A target minimum direct gap of 1.303 eV, with a tolerance of 0.010 eV, is set for YScAlN3 (Imm2). The required biaxial strain in the (001) plane is located by calculations with PBE in SIESTA 5.4.2. Before these calculations, the structures were relaxed with r2SCAN. Runs are possible only at the following settings: 0, +1.2, +2.4 and +3.6 %.

The first run, at 0 %, gives 1.095 eV. +2.4 % was chosen next and gave 1.307 eV. It was selected because the first run, made at an extreme setting, gave a value that was too low, which leaves only the settings on one side. The tolerance is met, and the search is concluded after two runs. Interpolated between the calculated points, the setting for exactly 1.303 eV is about +2.35 %.